Calculations with PBEsol in GPAW 26.7.0 are used to find out which biaxial strain in the (001) plane brings the volume per atom of YSc2InN4 (P2/m) to 12.54 Å³, to within 0.02 Å³. Calculations can only be carried out at the following settings: 0, +0.75, +1.5 and +2.25 %.

At +2.25 %, the first calculation gives 12.67 Å³. Because stretching a crystal usually gives it more volume, and the value at this point is too high, it makes sense to move to +0.75 %. This run gave 12.39 Å³.

A linear estimate from the last two runs gives about +1.55 %. The next run is therefore made at +1.5 %, the nearest available setting, and gives 12.53 Å³. With this value inside the tolerance, the search is finished.

Below, the runs are shown together in one table, in the same order as they were carried out.

```
strain (%)  volume per atom (Å³)
2.25                       12.67
0.75                       12.39
1.5                        12.53
```